Search over the biaxial strain in the (0001) plane for a target in-plane stress of Ba2SrZr2SnO9 (P3m1)

We searched for the biaxial strain in the (0001) plane that brought the in-plane stress of Ba2SrZr2SnO9 (P3m1) to −2.57 GPa, within 0.50 GPa, using MACE-MPA-0 calculations performed with MACE. The grid of settings comprised -2, -1, +1 and +2 % only.

The search began at +2 %, where the value was 5.17 GPa. The result was too high. It is known that more stretching needs more tensile stress. The search therefore moved to −1 %, and this run gave −2.78 GPa. The value was within the tolerance, and the search was complete after two runs.